This part of the data set asks at which strain along [11-20] under uniaxial stress the transverse strain of Zn2CdS3 (P3m1) reaches 0.914 %, within 0.100 %. The answer comes from calculations with CHGNet 0.3.0 in the chgnet package. The settings covered by the runs are -3, -1.5, +1.5 and +3 %. No other settings can be checked with this data.

The search starts at −1.5 %, where the result is 0.502 %. The value so far is too low. Since a crystal that is stretched in one direction usually shrinks across it, the next run uses −3 %, which gives 0.982 %.

Since this falls within the tolerance, the search is complete. If one interpolates between the runs, a value of exactly 0.914 % corresponds to about −2.79 %.